Calculations with PBEsol in Quantum ESPRESSO determine the pressure at which Li2CN2 (I4/mmm) has a mean nearest-neighbour distance of 1.5272 Å, to within 0.0020 Å. The available settings are limited to 0, 3, 6 and 9 GPa.

First run, at 0 GPa: 1.5633 Å. The result so far is too high, and pressure usually brings the atoms closer together. This points to 3 GPa, which gives 1.5434 Å. A straight line through the last two runs reaches the target at about 5.4 GPa. The nearest available setting, 6 GPa, gives 1.5274 Å. The result lies within tolerance. Total: three runs.